### Searching crystals that contain vanadium for a chosen density

One by one, 12 crystals that contain vanadium can be calculated with MACE-MPA-0 in MACE 0.3.16. The question is which of them has a density of 9.254 g/cm³, within 0.200 g/cm³. For each candidate, the table below gives its mean atomic mass, which is known beforehand.

| candidate | structure | mean atomic mass (u) |
|---|---|---|
| Nb4VC5 | R-3m | 48.3 |
| Hf3V3C4 | P3m1 | 73.6 |
| NbVS4 | Cmmm | 45.3 |
| NbVSiC | P4/mmm | 46.0 |
| NbVN2 | Ama2 | 43.0 |
| Hf2Ti2VN5 | C2/m | 57.4 |
| Li2TaVO6 | R-3 | 34.2 |
| Ta2V2C3N | Fmm2 | 64.2 |
| VMn2Sn | Ama2 | 69.9 |
| VMnCoS4 | Imma | 41.9 |
| ScVSi2 | Pmma | 38.0 |
| NbV2WO8 | Pmmm | 42.2 |

Earlier results for crystals that contain vanadium show that those with a higher mean atomic mass mostly have a higher density. This guides the choice of the next candidate. For Ta2V2C3N, the first candidate, the result is 10.299 g/cm³. The result is too high. Aiming lower, we pick a candidate with a lower mean atomic mass, namely Hf2Ti2VN5 with 57.4 u, and obtain 9.144 g/cm³. That matches the target of 9.254 g/cm³ within the tolerance, so the search ends with this crystal.